Aim of this experiment: find the biaxial strain in the (10-10) plane that brings the density of SiC (P6_3mc) to 3.067 g/cm³ (tolerance 0.008 g/cm³). Method: PBE, as implemented in Quantum ESPRESSO. The runs can only be carried out at the following settings: -1, 0, +1 and +2 %.

We begin with -1 %, which yields 3.229 g/cm³. Known from physics: stretching a crystal usually lowers its density. With the current value too high, the search moves to 0 % and obtains 3.175 g/cm³. A straight line through the last two runs reaches the target at about +2.0 %. The nearest available setting is +2 %, which gives 3.070 g/cm³. With this, the target of 3.067 g/cm³ is met within the tolerance, and the search stops.